Among 12 point defects in crystals that contain aluminium, one with a maximum gap near the Fermi level of 0.786 eV within 0.080 eV is sought. Candidates are calculated one after the other with PBEsol using VASP. For each candidate, the distance to the site's neighbours has been determined in previous calculations, as summarised in the table below.

| candidate | crystal structure | defect | mean distance to neighbours (Å) |
|---|---|---|---|
| AlGa5P6 | Cm | 6.67% Si | 2.2806 |
| ZnAl2O4 | spinel | Hg-doped, cell of 28 atoms | 2.2216 |
| GaAl3N4 | P-43m | Zn-doped, cell of 32 atoms | 2.0024 |
| InAlN2 | P3m1 | 5.56% O, +1% biaxial strain in the (0001) plane | 2.0974 |
| Al2B3N5 | Cm | Ge-doped, cell of 30 atoms | 1.8685 |
| MgAlInO4 | R3m | Ti-doped, cell of 28 atoms | 1.9418 |
| Sc2AlN3 | P-3m1 | Zn-doped, cell of 24 atoms | 2.1911 |
| AlGa2AsP2 | P3m1 | Si-doped, cell of 24 atoms | 2.3550 |
| AlCuO2 | P6_3/mmc | S-doped, cell of 32 atoms | 2.1585 |
| YAl7N8 | Cmmm | 12.5% C | 2.1377 |
| AlGa2As3 | P3m1 | Se-doped, cell of 24 atoms | 2.5582 |
| Al2SbAs | R3m | Se-doped, cell of 28 atoms | 2.5500 |

Among point defects in crystals that contain aluminium, a larger distance to the site's neighbours has generally been found to accompany a smaller maximum gap near the Fermi level in earlier results. The selection of candidates is guided accordingly. As the first candidate, Hg-doped ZnAl2O4 is calculated, yielding a maximum gap near the Fermi level of 1.831 eV. Since the result exceeds the target, the next candidate is chosen with a larger distance to the site's neighbours. This is Se-doped AlGa2As3, with a distance to the site's neighbours of 2.5582 Å, and its calculation yields 0.661 eV. A linear estimate from the last two results puts the target near a distance to the site's neighbours of 2.5222 Å. The closest remaining candidate is Se-doped Al2SbAs (2.5500 Å), which yields 0.763 eV. The deviation from the target lies within the tolerance. This crystal is accordingly the one sought, found after three runs.